# Finding a target density among crystals of space group P3m1

This entry follows a search among 15 crystals of space group P3m1 for a density of 3.55 g/cm³, to within 0.09 g/cm³. Each candidate was calculated in turn with GFN1-xTB in tblite 0.8.0. The candidates are listed below together with their mean atomic mass, which was already available.

| candidate | mean atomic mass (u) |
|---|---|
| AlGa2InAs4 | 73 |
| Al3BAs2P2 | 38 |
| Si20Sn3C | 39 |
| Ga3SbAs4 | 79 |
| ZnCo3Si5 | 43 |
| AlGa3SbAs3 | 73 |
| AlGaInAs3 | 73 |
| Si6Ge5C | 45 |
| SiGe4C3 | 44 |
| Al6SbP5 | 37 |
| Si4SnC5 | 29 |
| NbW2MoS8 | 68 |
| Si4GeC5 | 25 |
| Si7Sn5 | 66 |
| Ga2AsP | 61 |

Among crystals of space group P3m1, a higher mean atomic mass has mostly gone with a higher density in earlier results, and the search uses this. The first candidate is Al6SbP5, whose density comes out at 2.76 g/cm³. Too low, so we looked for a higher mean atomic mass. The choice is Si6Ge5C, whose mean atomic mass is 45 u, and the result is 3.59 g/cm³. That settles it. This crystal is the one looked for, after two runs in total.